The search covers 12 crystals that contain lead. Its aim is a shear modulus of 20.4 GPa, within 2.0 GPa. Each step is one calculation with SevenNet-l3i5 in SevenNet 0.13.0.

Each candidate has a volume per atom from earlier calculations. These values are collected in the table.

```
candidate   structure  volume per atom (Å³)
Ba2TiPbO6       Fm-3m                 14.74
MgPbSb4O12      P-31m                 13.68
Ba2GePbO6      P4/mmm                 14.67
Si2Ge2PbC        Imm2                 20.52
ZrAl2PbO6       P-3m1                 12.64
Mo3PbO8          Immm                 13.11
Li4Cd2SnPb       R-3m                 19.59
Ba3TaPb2O9     P4/mmm                 16.16
TiPbTeO2         P4mm                 20.07
Si2Ge3Pb        I-4m2                 25.31
TaPb2AsS6        C2/m                 23.51
MgCdPb2N4         I-4                 16.59
```

The choice of candidate follows a rule for crystals that contain lead. In earlier results, a larger volume per atom mostly came with a lower shear modulus.

For TaPb2AsS6, the first candidate, the shear modulus is 15.9 GPa. The result falls short. Next comes Si2Ge2PbC, with a smaller volume per atom of 20.52 Å³. The calculation gives 21.9 GPa. With this result the search is complete after two runs. This crystal is the answer.